## Tuning the minimum direct gap of Ga7Te10 (R32) by pressure

This memo records a search for the pressure at which Ga7Te10 (R32) reaches a minimum direct gap of 1.16 eV, give or take 0.01 eV. All runs use r2SCAN in VASP. I can run the calculation at 0, 2, 4, 6 and 8 GPa and at no other setting.

My first setting was 4 GPa, which gives 1.13 eV. Too low. A single run gives no direction, so I added a run at 8 GPa and got 1.06 eV.

A linear estimate from the last two points puts the target near 2.3 GPa. I ran the closest setting, 2 GPa, and got 1.16 eV. The result is within tolerance of the target, so no further runs are needed. Total: three runs.